At what biaxial strain in the (001) plane does the volume per atom of PdAs2 (I4/mmm) come to 16.847 Å³, within 0.020 Å³? Calculations with PBE+D3(BJ) in GPAW 26.7.0 answer this. The available settings are limited to -1.2, 0, +1.2 and +2.4 %.

The first run, at +1.2 %, gives 17.164 Å³. Our current value is too high, and stretching a crystal usually gives it more volume. The search therefore moves to 0 %, which gives 16.994 Å³.

A straight line through the last two runs reaches the target at about -1.0 %. The nearest setting available is -1.2 %, which gives 16.846 Å³. This lies within the tolerance around the target of 16.847 Å³, and the search stops after three runs.